This brief seeks the pressure that brings the lattice parameter a of WMo2O9 (P-3m1) to 5.351 Å within 0.003 Å, using PET-OMat-S in UPET 0.3.1. The choice of setting is confined to 0, 2.5, 5 and 7.5 GPa.

First run: 5.416 Å at 0 GPa. So far the value is too high. It is known that pressure usually shortens the lattice parameters. Accordingly, 2.5 GPa is tried next and gives 5.394 Å. Drawing a straight line through the last two results gives about 7.4 GPa, so the next run is at 7.5 GPa, the nearest setting. It gives 5.350 Å. This is within the tolerance, so the search ends.